The task is to find the share of N replaced by C that gives Mn3CuN (Pm-3m) a net spin moment per atom of 1.03 μB within 0.01 μB. Each run is an AM05 calculation in VASP. Before these calculations, the structures had been relaxed with PBEsol. Only 0, 33.3, 66.7 and 100 % are available as settings for the runs.

A first calculation at 100 % returns 1.29 μB. The first result, taken at the outermost setting, exceeded the target. The search can only move one way from there, so 33.3 % followed, giving 1.20 μB. The last step helped but did not go far enough. At 0 %, further in the same direction, the result is 1.03 μB. That result is within the tolerance of the target, which ends the search.

The table below lists every run from the steps above in chronological order.

| share replaced (%) | net moment per atom (μB) |
|---|---|
| 100 | 1.29 |
| 33.3 | 1.20 |
| 0 | 1.03 |